The search covers 9 crystals of space group P3m1, of which one with a degree of spin polarisation near the Fermi level of 66 %, to within 1 %, is required. Each candidate is calculated individually with PW91 in GPAW. The structures used here are those obtained from a previous relaxation with PBE.

Known values of the mean atomic mass for all candidates are collected in the table below.

```
candidate,mean atomic mass (u)
AlFeAsN,42.94
TiVCrN3,32.14
NiCu2Pt,95.22
NiAg2Pt,117.38
CoNiPd,74.68
CoPdGe,79.33
AlFePN,31.95
CoCuPd,76.30
CoPdPt,120.14
```

For crystals of space group P3m1, earlier results suggest that a higher mean atomic mass usually accompanies a higher degree of spin polarisation near the Fermi level, and the candidates are chosen with this in mind.

The first calculation, for NiAg2Pt, gives a degree of spin polarisation near the Fermi level of 60 %.

Being too low, this value points to a crystal with a higher mean atomic mass. CoPdPt, with 120.14 u, is calculated next and gives 66 %.

Accordingly, this is the crystal that was looked for, and no further candidates need be examined.